Reaching a chosen density in Sb (Pm-3m) by adjusting the pressure

The target is a density of 6.992 g/cm³ (within 0.010 g/cm³) for Sb (Pm-3m). Calculations with PET-OMat-S in UPET locate the required pressure. Runs are available at 0, 0.5, 1, 1.5 and 2 GPa and at no intermediate values.

Initially, at 0.5 GPa, the value is 6.909 g/cm³. At this stage the result is too low. It is known that pressure raises the density. The search therefore moves to 1 GPa, which yields 6.957 g/cm³. Following a straight line through the latest pair of runs points to roughly 1.36 GPa. The calculation at 1.5 GPa returns 6.995 g/cm³. Agreement with the target of 6.992 g/cm³ is within the tolerance, which concludes the search after three runs.